This section reports on a search for the shear strain between [1-100] and [11-20] at which LaAlO3 (R-3c) attains a minimum direct gap of 4.241 eV, with a tolerance of 0.010 eV. All runs use r2SCAN in VASP 6.6.1. Runs are possible at 0, +1.2, +2.4 and +3.6 % and at no other settings.

The initial run was made at 0 % and produced 4.457 eV. The first run used the setting at one end of the range, and its value came out too high. That leaves only the settings on one side, so +1.2 % is tried next. It gives 4.272 eV.

The direction of the last step was correct, but its size was not sufficient. Proceeding further to +2.4 % gave 4.205 eV. The search ends without a setting that satisfies the tolerance. The target of 4.241 eV falls between the results for the adjacent settings +1.2 % and +2.4 %, and both remain outside the tolerance. Of these, +1.2 % comes closest, giving 4.272 eV. A straight line between the two results would reach the target at about +1.8 %.